Our goal was a Fermi velocity of 6.717 ×10⁵ m/s, within 0.020 ×10⁵ m/s, for PdTe2 (CdI2 type). The question was which biaxial strain in the (0001) plane gave this, and we found out by calculation with PBEsol in GPAW. We could only run calculations at 0, +1.2, +2.4 and +3.6 %, so we limited the search to these settings.

The first run, at +3.6 %, gave 6.344 ×10⁵ m/s. We had started at one end of the range, and the result there was already too low. Because no setting lay further out on that side, the search could only continue in the other direction. The next run used +1.2 % and returned 6.570 ×10⁵ m/s. We drew a straight line through the last two results. It crossed the target at about −0.4 %, so we ran the nearest available setting, 0 %, and got 6.717 ×10⁵ m/s. The value lay within the tolerance, and the search was complete after three runs.